We sought the pressure at which the volume per atom of SiC (R3m) reaches 10.29 Å³, within 0.03 Å³, using PBE calculations in VASP 6.6.1. Only the settings 0, 4, 8 and 16 GPa can be computed.

A first calculation at 0 GPa yielded 10.50 Å³. So far the result is too high. It is known that pressure lowers the volume per atom. The search therefore moves to 8 GPa. There the value is 10.13 Å³. A linear estimate from the last two runs places the target near 4.5 GPa. We used the nearest available setting, 4 GPa, and obtained 10.31 Å³. This meets the tolerance. In total, the search required three runs.